# Search over thickness of a film with (10-10) faces for a set density of states near the Fermi level in CoPdO2 (R-3m)

For CoPdO2 (R-3m), the question is which thickness of a film with (10-10) faces gives a density of states near the Fermi level of 0.66 states/eV per atom, to within 0.02 states/eV per atom. It is answered with PBE calculations in the unnamed plane-wave code. Calculations are restricted to 4.1, 5, 5.8 and 6.6 Å, with no values in between.

First run: 1.00 states/eV per atom at 4.1 Å. An extreme setting was tried first and gave too high a value. The remaining options all lie on one side, so 5 Å comes next: 0.81 states/eV per atom. The last step went the right way but not far enough, so the next run is at 6.6 Å. It gives 0.66 states/eV per atom. The result is close enough to the target, and no further runs are needed.